Search among crystals of three elements for a wanted band gap

We searched 11 crystals of three elements for one with a band gap of 5.6 eV, within 0.1 eV, calculating the band gap of each candidate in turn with rSCAN in VASP. The crystal structures had been relaxed beforehand with PBEsol. The mean atomic mass of each candidate was already known and is listed below.

| candidate | structure | mean atomic mass (u) |
|---|---|---|
| Sc3C2Cl | P-3m1 | 32 |
| ZrSi2O6 | C222 | 27 |
| MgZn4O5 | I-4 | 37 |
| AlIn3As4 | Pmmm | 84 |
| TiTaCo2 | P4/mmm | 87 |
| BiSbSe3 | Cc | 114 |
| SiGeSn | P-3m1 | 73 |
| NaInO2 | R-3m | 42 |
| TiSi3O8 | P2/m | 22 |
| Y2CuO4 | I4/mmm | 44 |
| HfTa2C3 | I4/mmm | 96 |

We used a trend seen in earlier results for crystals of three elements: a higher mean atomic mass mostly went with a smaller band gap.

First, MgZn4O5 was calculated, giving a band gap of 1.7 eV. The result was below the target, and we moved to a lower mean atomic mass with ZrSi2O6 (27 u), which gave 5.6 eV. With this result close enough to 5.6 eV, the search among the crystals was complete.